# The band gap of LaYScAlO6 (R3) as a function of biaxial strain in the (0001) plane

We search for the biaxial strain in the (0001) plane that brings the band gap of LaYScAlO6 (R3) to 4.7 eV, with a tolerance of 0.1 eV. Each run uses PBEsol in SIESTA. The choice of settings is limited to -0.8, 0, +0.8 and +1.6 %.

We start at 0 % and obtain 4.5 eV. This is too low, and one run does not show which way to go. A second run at +1.6 % gives 4.2 eV. Fitting a straight line to the last two results puts the target near -1.07 %. The run at -0.8 %, the nearest setting, gives 4.7 eV. The result lies within the tolerance, and the target of 4.7 eV is met after three runs.